Using MACE-MPA-0 in MACE, we seek the biaxial strain in the (001) plane for which the density of Ta3NbC4 (Cmmm) comes to 12.552 g/cm³, allowing a tolerance of 0.030 g/cm³. Runs were possible at 0, +1, +2 and +3 % and at no other settings, which limits the question to these points.

The search opens with a run at 0 %, which gives 12.615 g/cm³.

The value so far was too high. Because stretching a crystal usually lowers its density, the next run used +1 %, which gave 12.458 g/cm³. Between 0 % and +1 %, two neighbouring settings, the result crosses 12.552 g/cm³, but neither value is close enough to count. The best available is 0 %, which gives 12.615 g/cm³. Interpolating linearly between the two suggests that the target would be met at about +0.4 %.